This problem asks for the strain along [010] under uniaxial stress that brings the volume per atom of Cu3Au3Sn2 (Amm2) to 16.491 Å³, within 0.008 Å³. Each run is a PBEsol calculation in VASP 6.6.1. The settings for which runs can be made are limited to -4.5, -3, -1.5 and 0 %. Values between or beyond these cannot be calculated.

The first run, at 0 %, gives 16.545 Å³. It is known that stretching a crystal usually gives it more volume. As the value so far is too high, the next setting lies on the side this indicates, and the run at −3 % gives 16.430 Å³. The straight line through the two most recent results meets the target at roughly −1.4 %. At −1.5 %, the nearest setting available, the result is 16.489 Å³. The result agrees with the target of 16.491 Å³ within the tolerance, so the search is complete after three runs.